The question was which of 11 crystals of four elements has an effective hole mass of 0.8 mₑ, within 0.1 mₑ. The effective hole mass had to be calculated with PBEsol in the unnamed code for one candidate at a time. For each candidate, the band gap has been calculated previously and is given in the following table.

| candidate | structure | band gap (eV) |
|---|---|---|
| ZrHfTi2O8 | Cmm2 | 2.3 |
| ScNbPb2O6 | Amm2 | 2.7 |
| Li3Al2GaO6 | C2/m | 5.2 |
| GaCd2AgSe4 | I-42m | 0.3 |
| KLuCdH6 | P3m1 | 0.6 |
| Mg2Ge2Sb3P | C2 | 0.5 |
| ZrSn2Pb3O9 | P4mm | 1.9 |
| Ga2Cu2SeS3 | C2 | 0.6 |
| Ti4Pt4Si3Ge | P-43m | 0.9 |
| HfGaN2F | P-6m2 | 1.6 |
| SrTiAl2O6 | I-42m | 1.4 |

Earlier results for crystals of four elements show that those with a larger band gap mostly have a larger effective hole mass. I used this to guide the choice of candidates.

The search began with ZrHfTi2O8, which gave 2.5 mₑ.

This value is too high. A smaller band gap was called for, so I chose GaCd2AgSe4, at 0.3 eV, which gave 0.1 mₑ.

A linear estimate from the last two results gives a band gap of about 0.9 eV. The closest remaining candidate is Ti4Pt4Si3Ge, with 0.9 eV, which gave 0.7 mₑ.

This is the crystal I was looking for, so the search ends here.